# Locating, among films with (0001) faces, a crystal of given work function

Among 12 films with (0001) faces, I looked for one with a work function of 4.0 eV within 0.1 eV, calculating the work function with PBEsol in the unnamed plane-wave code for one candidate at a time.

The following table gives the previously calculated mean nearest-neighbour distance for each candidate.

| candidate | crystal structure | film | mean nearest-neighbour distance (Å) |
|---|---|---|---|
| Ge3Sn2Pb3(0001) | – | 11 Å, Ge at the surface | 2.9592 |
| RhRu(0001) | – | 9 Å, Rh at the surface | 2.6010 |
| Ba3Tl2Mo15Te15(0001) | – | 11 Å, Tl at the surface | 2.7867 |
| Hf5Sn6Pb4(0001) | – | 13 Å, Pb at the surface | 2.9426 |
| Co(0001) | hcp | 9.9 Å | 2.4044 |
| La2Lu3(0001) | – | 13 Å, La at the surface | 3.3809 |
| Ti20Al9Ga6(0001) | – | 11 Å, Ga at the surface | 2.7073 |
| Ag(0001) | P6_3/mmc | 7.1 Å | 2.8536 |
| Na3Bi(0001) | P6_3/mmc | 5.6 Å | 3.2714 |
| Lu(0001) | hcp | 10.7 Å | 3.3019 |
| Ti(0001) | P6/mmm | 12.1 Å | 2.6304 |
| CuRh(0001) | – | 8 Å, Rh at the surface | 2.5228 |

The choice of candidates was guided by earlier results for films with (0001) faces, in which a larger mean nearest-neighbour distance was mostly accompanied by a smaller work function.

The search opened with Lu(0001), which yielded 3.4 eV. That is too low. Moving to a smaller mean nearest-neighbour distance, I calculated Hf5Sn6Pb4(0001), whose mean nearest-neighbour distance is 2.9426 Å, and found 4.0 eV. This crystal is therefore the one I was looking for.